At what strain along [010] under uniaxial stress is the minimum direct gap of HfZn2SnN4 (Pc) equal to 1.196 eV, within 0.006 eV? We settle this with PBE calculations in the unnamed plane-wave code. Only the settings -0.75, 0, +0.75 and +1.5 % can actually be computed here.

The first run, at 0 %, gives 1.210 eV. Too high so far. A second run at −0.75 %, to learn the direction, gives 1.180 eV. No setting works here. The settings −0.75 % and 0 % are neighbours, and the target 1.196 eV falls between their results without either being close enough. The best we can do is 0 %, at 1.210 eV. Interpolating linearly, the target would be hit at about −0.35 %.